**Finding the pressure that gives SiSn3O8 (Cmmm) the wanted lattice parameter a**

We looked for the pressure at which the lattice parameter a of SiSn3O8 (Cmmm) comes to 6.302 Å, give or take 0.010 Å. All runs were done with LDA in SIESTA. The available runs cover 0, 5, 10, 15 and 20 GPa, and nothing in between or beyond.

The search begins at 0 GPa, with a result of 6.495 Å.

The value so far is too high. Since pressure usually shortens the lattice parameters, the next setting to try is 10 GPa, which gives 6.388 Å.

From the last two runs, a linear estimate gives roughly 18.0 GPa. The next run is at 20 GPa, the nearest available, and gives 6.303 Å.

This is close enough to the target of 6.302 Å, and the search ends after three runs.